Here the target is a minimum direct gap of 1.155 eV for WMoTe4 (single layer), within 0.009 eV, and the quantity we vary is the biaxial strain in its plane. Calculations are done with PBE in Quantum ESPRESSO. Keep in mind that calculations are available only at -2.4, -1.2, 0, +1.2 and +2.4 %, so the answer has to be one of these settings.

A first run at +2.4 % gives 0.884 eV. A value that is too low at an extreme setting leaves only one direction open. Accordingly, +1.2 % was examined next, and it gave 0.972 eV. Fitting a straight line to the last two results suggests -1.3 %. Rounding to the nearest available setting, we run -1.2 % and get 1.150 eV. That is within the tolerance, which ends the search after three runs.